Calculations with r2SCAN in GPAW 26.7.0 seek the biaxial strain in the (001) plane at which the minimum direct gap of Pb2SeS (P4/nmm) equals 0.669 eV, within 0.010 eV. Runs can be made at -1.5, -0.75, 0, +0.75 and +1.5 % only.

At -0.75 %, the first result is 0.525 eV. This lies below the target. To find the direction, a run at +0.75 % follows. It yields 0.628 eV.

A straight line through the last two runs reaches the target at about +1.35 %. The nearest available setting is +1.5 %. It gives 0.670 eV. This is close enough to the target. The search took three runs in all.